SnSeS (C2/m): setting the transverse strain by strain along [010] under uniaxial stress

The question is which strain along [010] under uniaxial stress brings the transverse strain of SnSeS (C2/m) to 0.38 %, within 0.07 %. Calculations with LDA in VASP answer it. Runs are possible only at -2, -1, +1 and +2 %.

First setting: +1 %. Result: -0.36 %.

The value so far is too low. It is known that a crystal that is stretched in one direction usually shrinks across it. This points to -1 %. The run there gave 0.35 %. This matches the target within the tolerance. The search ends here.